Search over biaxial strain in the (0001) plane for a chosen density in MgZrB2O6 (R-3)

For MgZrB2O6 (R-3), the biaxial strain in the (0001) plane giving a density of 3.844 g/cm³ within 0.005 g/cm³ is sought by calculation (PET-OMat-S, UPET). Only the following settings are open for runs: -2.25, -1.5, -0.75 and 0 %.

Run 1, at -1.5 %, gives 3.872 g/cm³. Value too high at this point. Because stretching a crystal usually lowers its density, the correction points toward -0.75 %. Run at -0.75 %: 3.841 g/cm³. That meets the target 3.844 g/cm³ within tolerance. Search stopped after two runs. By interpolation between the runs, the exact value 3.844 g/cm³ corresponds to about -0.823 %.